Finding the biaxial strain in its plane that gives ZrNCl (single layer) a chosen electron affinity

Using revPBE in GPAW 26.7.0, I searched for the biaxial strain in its plane at which ZrNCl (single layer) has an electron affinity of 4.775 eV, with a tolerance of 0.030 eV. All structures had first been relaxed with PBEsol, and these relaxed structures were then used for the calculations. For this part of the report, the only settings that could be modelled were -2.4, -1.2, 0, +1.2 and +2.4 %.

At −1.2 %, the first calculation gives 4.327 eV. As the value is too low and the right direction is not yet known, the next run was at −2.4 %. It gives 4.133 eV. A linear estimate from the last two runs puts the target at roughly +1.6 %, so the next run was at +1.2 %, the closest setting available. It gives 4.694 eV. This is closer but still short of the target, so I moved further in the same direction to +2.4 %, which gives 4.869 eV. The search found no setting within the tolerance. The results for +1.2 % and +2.4 %, which are neighbours, lie on either side of the target of 4.775 eV. Of these, +1.2 % is closer, with 4.694 eV. By linear interpolation, the target would be reached at about +1.8 %.